This search looked for the biaxial strain in the (001) plane that gave Si2GeSn (P-4m2) a longitudinal speed of sound of 5.57 km/s, within 0.02 km/s. The longitudinal speed of sound was calculated with PBEsol, using Quantum ESPRESSO 7.5. Runs were possible only at the settings -2, -1, 0, +1 and +2 %, so the calculations were limited to these values.

A first run was made at 0 %. It gave 5.52 km/s. The value was below the target. Since one run could not show the direction, a second run was made at −1 %, which gave 5.58 km/s. The result was within the tolerance, and the search ended here after two runs. By interpolating between the runs, I estimated that exactly 5.57 km/s would be reached at about −0.83 %.